The question: at which biaxial strain in the (0001) plane does the volume per atom of ScZnGaO4 (R3m) reach 11.50 Å³, within 0.02 Å³? Calculations with SevenNet-0+D3(BJ) in SevenNet answer it. Only the settings -0.75, 0, +0.75 and +1.5 % are open to us.

At +1.5 %, the first run yields 11.63 Å³. At this point the value is too high. A known fact helps here: stretching a crystal usually gives it more volume. It points the search toward 0 %. The value for 0 % is 11.46 Å³.

The results at 0 % and +1.5 % bracket the target. We try +0.75 %, which lies between them. The result is 11.55 Å³. Consider the neighbours 0 % and +0.75 %. One result lies below 11.50 Å³, the other above. Both lie outside the tolerance. The closer of the two is 0 %, at 11.46 Å³. Drawing a straight line between them gives about +0.33 % for the target.

Below, each run appears once, in the order in which it was made.

```
strain (%)  volume per atom (Å³)
1.5                        11.63
0                          11.46
0.75                       11.55
```